Target: a Fermi velocity of 5.1 ×10⁵ m/s, within 0.3 ×10⁵ m/s. The candidates are 16 elemental crystals. Their Fermi velocity is calculated one by one with r2SCAN-L in VASP 6.6.1.

For each candidate, the volume per atom is known from previous calculations. The table collects these values.

```
candidate      volume per atom (Å³)
Mo (fcc)                       16.1
Ru (fcc)                       13.8
Sn (I4_1/amd)                  28.1
Li (fcc)                       19.2
Ru (Fmm2)                      13.9
Ag (bcc)                       17.9
Rh (R-3m)                      14.1
Ir (hcp)                       14.6
Li (hcp)                       19.8
Rh (bcc)                       14.5
Li (R-3m)                      19.5
Mo (bcc)                       15.8
Ir (fcc)                       14.5
Ir (P4_2/mnm)                  14.8
Ru (bcc)                       14.2
Ru (hcp)                       13.8
```

Among elemental crystals, a larger volume per atom mostly goes with a higher Fermi velocity. Earlier results show this. The choice of candidate follows from it. The opening candidate is Ir (P4_2/mnm), with a result of 3.5 ×10⁵ m/s. The result is below the target. So a crystal with a larger volume per atom comes next: Mo (fcc), at 16.1 Å³. It yields 5.2 ×10⁵ m/s. That is the crystal looked for. No further candidates are needed.